Band gap of Pb6SeS5 (C2/m) as a function of pressure

The question considered here is at which pressure the band gap of Pb6SeS5 (C2/m) reaches 0.592 eV, to within 0.010 eV. It is answered by calculations with r2SCAN in GPAW. Only the settings 0, 1, 2 and 4 GPa are accessible to calculation.

A first calculation at 0 GPa yields 0.630 eV.

The next run uses 1 GPa and gives 0.566 eV. It was chosen because the first run, at a setting at one end of the range, had given a value that was too high, which left only settings on one side. Between the adjacent settings 0 GPa and 1 GPa the result passes the target of 0.592 eV, yet neither falls within the tolerance. Interpolating linearly gives about 0.6 GPa as the point where the target would be reached. Of the two, 1 GPa comes closest, at 0.566 eV.